The goal was to find, among 14 crystals that contain iron, a crystal with a Young's modulus of 66 GPa, give or take 9 GPa. Candidates were calculated one by one with PET-OMat-S in UPET. Earlier calculations had already given the volume per atom of each candidate, as listed below.

```
candidate   structure  volume per atom (Å³)
LaLuFe4         F-43m                 16.43
FeCo3Ni3Pd       P4mm                 11.54
Fe2Co3Pd3        P4mm                 12.89
Fe6PdPt        P4/mmm                 12.98
FeCo8Se3S5       I4mm                 14.88
MnFeCo3Ni3       P4mm                 11.11
FePdPt           P3m1                 14.49
FeCoB              Cm                  8.85
Na4Fe4As3P       Pmm2                 17.57
AlFe5Si4       P4/mmm                 10.69
MnFeCo3Pt3       Pmmm                 12.72
Mn3Fe3Sn2        P4mm                 14.11
FeCoNi6         Fm-3m                 10.88
MnFeP2             Cm                 11.60
```

The choice of candidates drew on a pattern seen earlier in crystals that contain iron: where the volume per atom was larger, the Young's modulus was mostly lower.

MnFeCo3Ni3 was calculated first. Its Young's modulus came to 206 GPa.

That was too high, so the next candidate had a larger volume per atom: FeCo8Se3S5, with 14.88 Å³. It gave 119 GPa.

According to a linear estimate, the target corresponded to a volume per atom of about 17.18 Å³. The best match left was Na4Fe4As3P, at 17.57 Å³, giving 69 GPa.

This was the crystal in question, since its value lay within the tolerance of the target.